## Target maximum zone-centre phonon frequency without LO shift of SrTiO3 (R-3): scan over biaxial strain in the (10-10) plane

The question was at which biaxial strain in the (10-10) plane the maximum zone-centre phonon frequency without LO shift of SrTiO3 (R-3) would come to 686.9 cm⁻¹, with a tolerance of 1.0 cm⁻¹. Calculations with r2SCAN in the unnamed code were used to answer it. Runs were limited to -1.5, 0, +1.5 and +3 %, and the answer was sought among these settings only.

The search began with a run at 0 % and a result of 701.5 cm⁻¹.

Because the value was too high and one run could not tell the direction, the next run was placed at +3 %. It gave 687.1 cm⁻¹.

This result, 687.1 cm⁻¹ at +3 %, met the target, and the search was complete after two runs.